At which biaxial strain in the (100) plane would the minimum direct gap of ZrSiO4 (I4_1/amd) come to 4.904 eV, within 0.010 eV? This was determined by PW91 calculations in VASP. The crystal structures had been relaxed with PBE before these calculations. Calculations could be carried out only at -1.5, 0, +1.5 and +3 %.

Starting at 0 %, the calculated value was 4.795 eV. As the value fell short of the target and one run could not show the direction, a second run was made at +3 %. It returned 4.606 eV.

A linear estimate from the last two runs put the target at about -1.7 %, so the next run was made at the nearest available setting, -1.5 %. It gave 4.902 eV. This value was accepted as within the tolerance, which ended the search.